Which of 14 crystals of space group Cmmm that contain oxygen has a density of 9.13 g/cm³, within 0.20 g/cm³? To answer this, candidates are calculated one after another with PET-OMat-S in UPET 0.3.1.

The following table gives the known mean atomic mass of each candidate.

| candidate | mean atomic mass (u) |
|---|---|
| TaMoO4 | 56.82 |
| LuWO4 | 70.47 |
| HfSiO4 | 45.10 |
| Nb3MoO8 | 41.89 |
| TaV4RuO12 | 37.65 |
| Ta3O7F | 61.26 |
| ZrHf2GeO8 | 54.07 |
| SiGeO4 | 27.45 |
| ZrHf2SnO8 | 57.91 |
| NbInO4 | 45.29 |
| ZrHf2SiO8 | 50.36 |
| TaTeO | 108.18 |
| ZrHf2VO8 | 52.26 |
| TiNbCr2O8 | 31.06 |

The choice was guided by earlier results for crystals of space group Cmmm that contain oxygen, among which those with a higher mean atomic mass mostly also have a higher density.

We start with Nb3MoO8, which gives a density of 5.60 g/cm³. This is too low, so a crystal with a higher mean atomic mass is next: TaTeO, whose mean atomic mass is 108.18 u. It gives 9.51 g/cm³. Too high, so a crystal with a lower mean atomic mass is tried: LuWO4, at 70.47 u, which gives 9.03 g/cm³. The search stopped here, since this crystal gives the required value within the tolerance.